### Locating a required density among crystals that contain hafnium

Problem: 8 crystals that contain hafnium are candidates for a density of 7.6 g/cm³, within 0.1 g/cm³. We calculate them one by one with N12 in VASP 6.6.1.

Known beforehand is the mean atomic mass of every candidate:

| candidate | structure | mean atomic mass (u) |
|---|---|---|
| Hf2NbSiC4 | P3m1 | 65.75 |
| Hf2Co4SiGe3 | Amm2 | 83.87 |
| HfCo2Si2 | I4/mmm | 70.51 |
| HfCo2SiGe | Cmcm | 79.41 |
| Hf2Co4Si3Ge | Amm2 | 74.96 |
| HfTiZn2O6 | R3 | 45.31 |
| HfCo2Ge2 | I4/mmm | 88.32 |
| MgHfO3 | R3c | 50.16 |

Earlier results for crystals that contain hafnium show mean atomic mass and density mostly rising together: a higher mean atomic mass, a higher density. The next candidate is chosen accordingly. The search begins with HfCo2Si2, giving 9.0 g/cm³. Too high, so the next pick has a lower mean atomic mass: MgHfO3, 50.16 u, giving 7.6 g/cm³. This is the one looked for. It agrees with 7.6 g/cm³ within the tolerance.